# Searching crystals of space group P-6m2 for a given effective electron mass

Among 11 crystals of space group P-6m2, I searched for an effective electron mass of 0.274 mₑ within 0.030 mₑ, running LDA in SIESTA for one candidate at a time.

Each candidate already has a calculated minimum direct gap from earlier work. These are the values:

```
candidate  minimum direct gap (eV)
Ga2CuAgO4                     1.29
Al2CuAgO4                     2.22
YZn3As2P                      0.86
B2PN                          0.44
LiBiO2                        1.47
SiSnC2                        0.62
Mg5HgO6                       0.39
Al2TeSe                       1.08
CuAgBi2O4                     1.27
BaLiAs                        0.56
Sc2CuAgO4                     2.39
```

In crystals of space group P-6m2, the minimum direct gap and effective electron mass have mostly moved together in earlier results: a larger minimum direct gap, a larger effective electron mass. That is used to pick the next candidate. I started with BaLiAs. Result: 0.122 mₑ. Too low, so next a crystal with a larger minimum direct gap: SiSnC2 (0.62 eV), which gives 0.264 mₑ. This crystal meets the target within the tolerance. Total: two runs.